**Protocol: selecting one of the crystals that contain zinc by its effective electron mass**

Which of 14 crystals that contain zinc has an effective electron mass of 0.452 mₑ, within 0.010 mₑ? I calculate the effective electron mass candidate by candidate with mBJ in VASP 6.6.1. I took the crystal structures from a previous relaxation with PBEsol.

Known values of the band gap, from earlier calculations, for each candidate:

| candidate | band gap (eV) |
|---|---|
| MgZn2Se3 (P3m1) | 3.0 |
| ZnBe6CdO8 (Imm2) | 4.6 |
| HfZnSi2O7 (C2) | 6.3 |
| Mg4Zn4Se3S5 (R3m) | 3.3 |
| ZnSi2GeO7 (C2) | 5.3 |
| Zn4SiGeO8 (I-4) | 4.4 |
| CaZn2SeS2 (P3m1) | 3.3 |
| ZnCd3Se2S2 (P3m1) | 2.1 |
| Na2ZnSnO4 (P-1) | 3.8 |
| MgZnS2 (P3m1) | 4.1 |
| Zn4TeS3 (Cm) | 2.3 |
| ZnCdSi2O6 (Cm) | 3.0 |
| Mg3ZnSe4 (P-43m) | 3.6 |
| Mg3ZnO4 (Cmmm) | 5.3 |

Among crystals that contain zinc, a larger band gap has mostly gone with a larger effective electron mass in earlier results. I let this guide my choice. My first calculation is for MgZn2Se3. It gives 0.218 mₑ. Too low. The next candidate has a larger band gap: ZnSi2GeO7 (5.3 eV). The result is 0.456 mₑ. This crystal is the one I was looking for, so the search ends here.